For ZrSi2Ge3N8 (C2), runs with PBEsol in Quantum ESPRESSO 7.5 were used to locate the biaxial strain in the (001) plane that gives an effective electron mass of 0.327 mₑ ± 0.004 mₑ. Calculations are available only at the following settings: -3, -1.5, 0, +1.5 and +3 %.

Starting at 0 %, the value obtained is 0.346 mₑ.

The result lies above the target. To establish the direction, a second calculation is performed at −1.5 %, which yields 0.369 mₑ.

On a straight line through the last two results, the target lies at approximately +1.2 %. At +1.5 %, the closest available setting, the value is 0.325 mₑ.

The search therefore ends, having required three runs in total.